### Search among crystals that contain bismuth for a target elastic constant C12

The question is which of 10 crystals that contain bismuth has an elastic constant C12 of 26 GPa, within 1 GPa. The elastic constant C12 is calculated for one candidate at a time with rev-vdW-DF2 in CP2K. From earlier calculations, the following values of mean nearest-neighbour distance are available for the candidates:

| candidate | structure | mean nearest-neighbour distance (Å) |
|---|---|---|
| SnBiSbTe4 | R3m | 3.14 |
| ScGeBiTe4 | R3m | 2.98 |
| CdBi4Te7 | P-3m1 | 3.12 |
| Ba2Bi2Se5 | P-3m1 | 3.11 |
| GeBiSbTe4 | R3m | 3.06 |
| Sr2Bi2Se5 | P-3m1 | 3.02 |
| Ag2PbBiI | P3m1 | 2.99 |
| Bi2TeS2 | R-3m | 2.90 |
| BiSbSe3 | R3m | 2.91 |
| BaLiBi | P-6m2 | 3.14 |

For crystals that contain bismuth, earlier results indicate that the elastic constant C12 is mostly lower when the mean nearest-neighbour distance is larger. This trend was applied when selecting candidates.

SnBiSbTe4 is calculated first, and its elastic constant C12 comes out as 17 GPa.

The result is below the target. ScGeBiTe4, whose mean nearest-neighbour distance is smaller (2.98 Å), is calculated next, and 19 GPa is obtained.

Since the value is too low, a smaller mean nearest-neighbour distance is looked for. Bi2TeS2 (2.90 Å) is chosen and gives 27 GPa.

This crystal is therefore the one that was sought, and the search ends after three runs.